Using PBEsol in VASP, I looked for the share of Cu replaced by Mn that brings the density of states near the Fermi level of NiCu3 (Cu3Au type) to 0.40 states/eV per atom, to within 0.01 states/eV per atom. Keep in mind that we can run it at 0, 4.17, 8.33 and 16.67 %, and at no other setting.

Starting at 4.17 %, the result was 0.50 states/eV per atom. That is too high, and from one run alone it isn't clear which way to go, so the second run was at 8.33 %. It gave 0.47 states/eV per atom. Going by a straight line through the last two points, the target should be reached near 18.0 %. The nearest available setting, 16.67 %, gave 0.40 states/eV per atom. This result is close enough to 0.40 states/eV per atom, so no further runs are needed. The search took three runs in total.